The volume per atom of Ga3AlN4 (Pmc2_1) is to be brought to 11.31 Å³, within 0.02 Å³, by choosing the strain along [100] under uniaxial stress. Each run is a PET-OMAD-S calculation in UPET. Calculations can only be run at the following settings: -3, -1.5, 0, +1.5 and +3 %.

Run 1 at 0 %: 11.15 Å³.

The current result is too low. Given that stretching a crystal usually gives it more volume, +3 % is the sensible next choice, and it yields 11.31 Å³. This is within the tolerance of the target, so the search ends here.